### Targeting a prescribed mean nearest-neighbour distance of CaZnO2 (P-4m2) via the biaxial strain in the (001) plane

Objective: the biaxial strain in the (001) plane at which CaZnO2 (P-4m2) has a mean nearest-neighbour distance of 2.080 Å, to within 0.001 Å. Method: MACE-MPA-0+D3(BJ) as implemented in MACE. Calculations are available only at the following settings: -1.5, -0.75, 0, +0.75 and +1.5 %.

The search starts at 0 %, giving 2.083 Å. It is known that stretching a crystal usually moves its atoms apart. As the value so far is too high, the search moves to -0.75 %, which gives 2.079 Å. With this result inside the tolerance, the search concludes after two runs. Interpolation between runs gives exactly 2.080 Å at about -0.563 %.